**Finding a band gap match among crystals that contain zinc**

This search looks for a crystal among 9 crystals that contain zinc whose band gap comes to 4.798 eV, to within 0.080 eV. Each is calculated in turn with CAM-B3LYP in VASP 6.6.1. All structures were relaxed with r2SCAN before these calculations.

The table lists the known mean atomic mass of each candidate.

```
candidate      structure  mean atomic mass (u)
ZnCd2O3           Cmc2_1                  56.4
ZnAlSbS              R3m                  61.5
ZnCd3Te2Se2         P3m1                 102.0
ZnAlPS               R3m                  38.8
Zn2CdO3           Cmc2_1                  48.5
ZnAlAsS              R3m                  49.8
ZnTe         zinc blende                  96.5
ZnO             wurtzite                  40.7
ZnCd5O6             P31m                  60.3
```

Among crystals that contain zinc, earlier results link a higher mean atomic mass to a smaller band gap in most cases. The search uses this to pick the next candidate. ZnAlSbS is run first and gives 3.129 eV. Result too low. Next candidate ZnAlPS, mean atomic mass 38.8 u, lower than before. Result 5.921 eV. The last two points, joined by a straight line, reach the target at mean atomic mass ≈ 47.9 u. Next Zn2CdO3 (48.5 u): 4.856 eV. That matches the target of 4.798 eV, so this crystal is the answer. Search closed after three runs.